For Al2Ga2GeO8 (C2/m), which strain along [001] under uniaxial stress gives a band gap of 2.89 eV? Within 0.01 eV is close enough. Calculations with PBE in Quantum ESPRESSO 7.5 will tell. The available settings are -2.4, -1.2, 0, +1.2 and +2.4 %. No others can be run.

Run one, at 0 %, returns 2.85 eV. That is too low. One run cannot show which way to go, so we try a second setting, at -2.4 %. It gives 2.93 eV. On a straight line through the last two results, the target lies at about -1.2 %. At -1.2 %, the nearest available setting, we get 2.89 eV. That is close enough to 2.89 eV. The search stops after three runs.